### Search among crystals of three elements for a target minimum direct gap

The aim was to find, among 12 crystals of three elements, one whose minimum direct gap is 5.6 eV to within 0.2 eV. I used r2SCAN+rVV10 in VASP and calculated one candidate at a time. The crystal structures come from an earlier relaxation with PBEsol.

The table below gives the known mean atomic mass of every candidate.

```
candidate,structure,mean atomic mass (u)
LiNbS2,P6_3/mmc,40.99
AlIn2As3,P3m1,80.23
LaYO3,P3m1,55.16
LiTaO3,R-3c,47.18
Ga3Sb2P,I-4m2,80.61
ZnCdTe2,P3m1,108.25
ZnCdSe2,P3m1,83.93
YAl3O6,R-3,26.58
KMgSb,P6_3mc,61.72
Si3SnO8,C2,27.58
TaAlO4,C2/m,45.32
Cs2TiF6,P-3m1,47.52
```

I relied on a trend seen in earlier results for crystals of three elements: where the mean atomic mass is higher, the minimum direct gap mostly falls. For the first candidate, LaYO3, the minimum direct gap is 4.8 eV. Since the result is too low, the next candidate has a lower mean atomic mass. I chose LiTaO3 (47.18 u), which gives 3.8 eV. Here the result for LiTaO3 went against the rule of thumb, away from the target. Since the mean atomic mass does not settle it, the search continues. Since the result is too low, the next candidate has a lower mean atomic mass. I chose YAl3O6 (26.58 u), which gives 5.6 eV. This crystal meets the target of 5.6 eV, and I ended the search here.